Which of 11 crystals that contain magnesium has a band gap of 6.11 eV, within 0.20 eV? To answer this, the band gap was calculated one candidate at a time using PBE0 in VASP 6.6.1. For the structures, I used geometries that had been relaxed earlier with PBEsol.

Since the mean atomic mass is already available for every candidate, it is given in the following table.

```
candidate           mean atomic mass (u)
Mg3Cd3P4 (P-42m)                    53.4
MgHgSe2 (P3m1)                      95.7
Mg2Cd2TeSe3 (R3m)                   79.7
Mg3P2 (P-3m1)                       27.0
MgSc4CdSe8 (F-43m)                  67.7
Mg2SeS (P4/mmm)                     39.9
Li6MgCl8 (Fm-3m)                    23.3
MgO (zinc blende)                   20.2
Mg4GeC (P4/mmm)                     30.3
MgCdSeS (P3m1)                      61.9
MgTiO3 (R-3)                        24.0
```

Among crystals that contain magnesium, previous results suggest that when the mean atomic mass is higher, the band gap is mostly smaller, so this relation was used to select candidates. The first candidate is MgCdSeS, whose band gap comes out as 3.14 eV. This is too low, so the next candidate should have a lower mean atomic mass: Mg3P2, with a mean atomic mass of 27.0 u, which gives 2.53 eV. Against the rule of thumb, Mg3P2 moved the result further from the target, which shows that the mean atomic mass alone does not decide the outcome, and the search goes on. Since the result is too low, I chose a crystal with a lower mean atomic mass next, namely MgO (20.2 u), and it gives 5.92 eV. That is within the tolerance, which identifies this crystal as the one being searched for.